**La2AlRuO6 (I4/m): adjusting the strain along [001] under uniaxial stress to match a given transverse strain**

Here is a search problem. For La2AlRuO6 (I4/m), at which strain along [001] under uniaxial stress does the transverse strain come to 0.804 % within 0.080 %? The runs use PBE in the unnamed plane-wave code. Only the settings -2.4, -1.2, +1.2 and +2.4 % are open to us, so we work with these.

Our first try is at -1.2 %, and it comes out at 0.435 %. So far the result is too low. Here it helps that a crystal that is stretched in one direction usually shrinks across it. Following that, we move to -2.4 %, which gives 0.844 %. That is within the tolerance of the target, so no further runs are needed.